Screening crystals of space group P4_2/mnm for a target density

We have 10 crystals of space group P4_2/mnm and want the one whose density is 2.896 g/cm³, give or take 0.300 g/cm³. Each candidate is calculated separately with PET-OMat-S in UPET.

The mean atomic mass of each candidate, known in advance, is listed here.

```
candidate  mean atomic mass (u)
CuF2                      33.85
ZrNi4As2                  67.98
GaN                       41.87
Nb2ZnSe6                  80.56
Ta2PtO6                   72.55
Ta2CuO6                   57.94
HfNi4P2                   67.89
AlP                       28.98
In3Os                    133.67
ZnO                       40.69
```

What helps in picking candidates is that, for crystals of space group P4_2/mnm, earlier results mostly pair a higher mean atomic mass with a higher density.

For Ta2CuO6, the first one tried, the density is 8.155 g/cm³. Too high. A lower mean atomic mass should help, so AlP is next, with a mean atomic mass of 28.98 u, and it gives 2.202 g/cm³. Fitting a straight line to the last two results gives a mean atomic mass of about 32.36 u. The remaining candidate closest to that is CuF2 (33.85 u), and it comes out at 4.855 g/cm³. Result after three runs: no crystal found. What we computed and the rule behind the search both point to a mean atomic mass between 28.98 u and 33.85 u for the crystal we are after. Every untried candidate falls outside that range. The closest was AlP, at 2.202 g/cm³.